## Screening crystals of four elements for mean nearest-neighbour distance

This section identifies which of 11 crystals of four elements has a mean nearest-neighbour distance of 1.7825 Å, within 0.0400 Å. The mean nearest-neighbour distance is calculated for one candidate at a time with HSE06 in the unnamed code.

The candidates and their previously known mean atomic mass are as follows.

\begin{tabular}{lrr}
\hline
candidate & structure & mean atomic mass (u) \\
\hline
ZnTlAsSe & R3m & 105.9 \\
Zr2SiGeO8 & I-4m2 & 34.3 \\
ZnCd2Hg2S5 & Cm & 85.2 \\
Sr2ZnAsP & Cmc2\_1 & 69.3 \\
ZrTiW2N2 & Amm2 & 89.1 \\
CdPb2SeS2 & P-3m1 & 111.7 \\
KNaMnCl6 & P312 & 36.6 \\
Rb2KNb3O9 & P3m1 & 42.2 \\
AlB3As3N & P3m1 & 37.3 \\
ScHfTaO6 & P4\_2nm & 55.6 \\
Pb6Te3Se2S & Pmm2 & 151.3 \\
\hline
\end{tabular}

Earlier results for crystals of four elements show that those with a higher mean atomic mass mostly have a larger mean nearest-neighbour distance. This trend guides the choice of candidates. Sr2ZnAsP is taken first and gives 2.7316 Å. A result above the target calls for a crystal with a lower mean atomic mass. The next candidate, Zr2SiGeO8 (34.3 u), gives 1.7557 Å. This crystal thus meets the target of 1.7825 Å within the tolerance and ends the search after two runs.